**How a crystal with a target minimum optical phonon frequency is picked out from crystals of space group Cm**

The task is to find which of 11 crystals of space group Cm has a minimum optical phonon frequency of 22.53 cm⁻¹, within 3.00 cm⁻¹. For this, the minimum optical phonon frequency of one candidate after another is calculated with SevenNet-0+D3(BJ), using SevenNet 0.13.0. From earlier calculations, the bulk modulus is already available for every candidate. These values are shown below.

| candidate | bulk modulus (GPa) |
|---|---|
| Y2SiGeO7 | 129 |
| GaIn4Sb3As2 | 45 |
| Bi3SbTe4Se2 | 44 |
| Al2GaB3N6 | 252 |
| GaIn3Se4 | 32 |
| In2Cd3GeO8 | 114 |
| In6Se5S | 29 |
| Hf3Se2S4 | 43 |
| Ge4SN4O | 64 |
| Sc2SiGeO7 | 140 |
| La2SiGeO7 | 105 |

In earlier results for crystals of space group Cm, crystals with a higher bulk modulus mostly showed a higher minimum optical phonon frequency. Candidates are therefore picked with this trend in mind.

First, Ge4SN4O is calculated, and a value of 96.21 cm⁻¹ is found. A lower bulk modulus should bring the value down, so In6Se5S is chosen, with 29 GPa. Its result is 23.40 cm⁻¹. This crystal is therefore the one that was looked for, and the search is complete.